Goal: among 14 crystals that contain tantalum, find one with a minimum direct gap of 1.61 eV within 0.08 eV. The minimum direct gap is computed with r2SCAN+rVV10 in VASP for one candidate after another. The table below gives the known mean atomic mass of each candidate.

| candidate | structure | mean atomic mass (u) |
|---|---|---|
| TaGaC2 | P6_3mc | 69 |
| Sr2TaBiO6 | Pmm2 | 66 |
| K2TaNbO6 | P4/mmm | 45 |
| Ca2TaBiO6 | Pmm2 | 57 |
| TaCoSi | half-Heusler | 89 |
| Li2TaNbO6 | C2 | 38 |
| Ta2O5 | Cmmm | 63 |
| TaGaC2 | R3m | 69 |
| CsNaTa2O6 | Amm2 | 61 |
| TaBiC2 | P6_3mc | 103 |
| SrLi2Ta2O7 | I4/mmm | 48 |
| Ta2O5 | Cm | 63 |
| Ba2TaBiO6 | Pmm2 | 76 |
| TaAgO3 | R-3c | 67 |

Earlier results for crystals that contain tantalum show that those with a higher mean atomic mass mostly have a smaller minimum direct gap. This relation guides the choice among the candidates.

The first candidate is Ta2O5 (Cmmm), with a minimum direct gap of 3.28 eV. The value lies above the target, which points to a higher mean atomic mass. The next candidate is TaBiC2, with 103 u, and it yields 1.63 eV. That is within tolerance of the target, so this is the crystal the search was for.